**A crystal of required minimum direct gap, sought among crystals of space group R3c**

The task is to find, among 12 crystals of space group R3c, one with a minimum direct gap of 5.215 eV to within 0.100 eV. Candidates are calculated one by one with PBE0 in VASP. The crystal structures had previously been relaxed with PBEsol. The mean atomic mass of each candidate is already known and is listed below.

```
candidate  mean atomic mass (u)
Ag3AsSe3                  90.78
MgTiO3                    24.03
Li3BiSe3                  66.67
GaInO3                    46.51
Li3BiS3                   46.57
Na3AsS3                   34.30
ScAlO3                    23.99
Ag3AsS3                   70.67
Cu3AsS3                   51.68
Au3AsS3                  108.86
TiZnO3                    32.25
CdTiO3                    41.65
```

Among crystals of space group R3c, a higher mean atomic mass has mostly gone with a smaller minimum direct gap in earlier results, and the choice is guided by this.

Starting with Au3AsS3, one obtains 2.957 eV.

The value lies below the target, so Li3BiSe3, whose mean atomic mass of 66.67 u is lower, is calculated next, giving 3.916 eV.

The result falls short of the target. The next candidate is therefore CdTiO3, whose mean atomic mass is lower at 41.65 u, and it yields 4.865 eV.

A linear estimate from the last two results places the target near a mean atomic mass of 32.42 u. The closest remaining candidate is TiZnO3, at 32.25 u, which yields 5.247 eV.

With the target of 5.215 eV met within the tolerance, the search ends here, after four runs, with this crystal.